**Adjustment of the strain normal to the plane of NaLaTi2O6 (I-42m) by variation of the biaxial strain in the (001) plane**

This page records a search for the biaxial strain in the (001) plane that gives NaLaTi2O6 (I-42m) a strain normal to the plane of 1.72 %, within 0.20 %. All runs were made with MS2 in VASP. The runs are restricted to -2.4, -1.2, +1.2 and +2.4 %.

At -1.2 %, a value of 0.79 % is found in the first run.

Because a crystal that is stretched in a plane usually gets thinner across it, a value that is too low indicates on which side the next setting should lie. The setting -2.4 % was taken and yielded 1.64 %.

The target of 1.72 % is reached within the tolerance. No further settings were tried.